Screening crystals of space group R3m for a set value of formation energy

Which of 14 crystals of space group R3m has a formation energy of -0.8878 eV/atom, within 0.1000 eV/atom? The formation energy is calculated with LDA in VASP, one candidate at a time. For each candidate, the volume per atom is already available from previous calculations.

| candidate | volume per atom (Å³) |
|---|---|
| In2GeS | 27.01 |
| Cd6Hg2Te6SeS | 31.27 |
| Zn5Se2S3 | 19.85 |
| GeSn9 | 32.70 |
| MoTeSe | 21.72 |
| BaSrZr2O6 | 14.09 |
| CaSnO3 | 12.92 |
| Al7AsP6 | 20.48 |
| BN | 8.59 |
| CdPbTeSe | 26.86 |
| MgGaInO4 | 11.35 |
| In2SeS | 26.43 |
| MgZnSe2 | 23.50 |
| SbAs3 | 22.52 |

Previous results for crystals of space group R3m relate the two properties. Those with a larger volume per atom mostly have a higher formation energy, and this directs the choice.

1. The search starts with MgGaInO4, which gives -2.3843 eV/atom.
2. The result falls short of the target. The next candidate should have a larger volume per atom, and MoTeSe, at 21.72 Å³, is chosen. It yields -0.4828 eV/atom.
3. The last two results, taken on a straight line, point to a volume per atom near 19.51 Å³. The next candidate is therefore Zn5Se2S3, at 19.85 Å³, which gives -0.7880 eV/atom.

This crystal fulfils the condition. The search ends after three runs.